This work finds, by PET-MAD-S 1.6 calculations with UPET, the biaxial strain in the (001) plane for which the strain normal to the plane of BaZrSb6 (C2/m) equals -1.013 % to within 0.200 %. Runs are available at -2.4, -1.2, +1.2 and +2.4 % and at no intermediate values.

The first run, at -1.2 %, gives 1.125 %. Physical reasoning sets the next step: a crystal that is stretched in a plane usually gets thinner across it. As the value is too high, the search continues at +1.2 % and obtains -1.032 %. This lies within the tolerance of the target, so the search ends after two runs. Exactly -1.013 % corresponds, by interpolation, to roughly +1.18 %.